Searching among films that contain arsenic for a wanted electron affinity

In this part I wanted to find out which of 11 films that contain arsenic has an electron affinity of 3.76 eV, within 0.03 eV. I calculated the electron affinity for one candidate at a time with LDA in GPAW. All structures were taken from an earlier relaxation with PBE. Earlier calculations give the band gap for every candidate. I list them below.

| candidate | crystal structure | film | band gap (eV) |
|---|---|---|---|
| In6BiSb3As2(11-20) | – | 7 Å, As at the surface | 0.33 |
| GaInAsN(11-20) | P3m1 | 7.4 Å | 0.33 |
| CdHgAsI(11-20) | R3m | 9.2 Å | 1.07 |
| AlGaBiAs(11-20) | R3m | 8.6 Å | 0.56 |
| AlGa3AsP3(010) | Cm | 3.9 Å | 1.85 |
| In2B2AsP3(11-20) | – | 7 Å, As at the surface | 0.44 |
| Ga3BiAs2(100) | I-4m2 | 8.5 Å | 0.19 |
| InAuAsCl(100) | Pmn2_1 | 8.1 Å | 0.54 |
| Al2Ga3As3P2(100) | Imm2 | 4.0 Å | 1.88 |
| GaInAsP(11-20) | R3m | 4.1 Å | 1.68 |
| Ga5As3P2(110) | – | 10 Å, P at the surface | 0.79 |

My choice was guided by a trend in earlier results for films that contain arsenic: those with a larger band gap mostly have a smaller electron affinity. For Ga5As3P2(110), the first candidate, I got an electron affinity of 4.52 eV. Because the result was too high, I looked for a larger band gap and chose AlGa3AsP3(010) at 1.85 eV. I got 3.97 eV. This was too high, so I chose a crystal with a larger band gap next: Al2Ga3As3P2(100), whose band gap is 1.88 eV. It gave 3.75 eV. So this is the crystal I was searching for, and I stopped at this point.